### Data on Al2Ga2InAs5 (Cm): biaxial strain in the (001) plane and the resulting band gap

This section records a search for the biaxial strain in the (001) plane that brings the band gap of Al2Ga2InAs5 (Cm) to 1.16 eV, with a tolerance of 0.03 eV. All runs use r2SCAN+D3(BJ) in VASP 6.6.1. Before these calculations, the crystal structures were relaxed with r2SCAN. Calculations are available only at the following settings: -2, -1, 0, +1 and +2 %.

The search begins at +1 %, which gives 1.22 eV.

Too high so far. To find out which way to move, a second run is made at 0 %, and it yields 1.28 eV.

A linear estimate from the last two runs puts the target at about +2.0 %. The closest setting available is +2 %, and it gives 1.05 eV.

Neither +1 % nor +2 %, which are neighbouring settings, gives a result within the tolerance, although the target of 1.16 eV lies between their values. The better of the pair is +1 %, giving 1.22 eV. Interpolating linearly, the target would be met at about +1.4 %.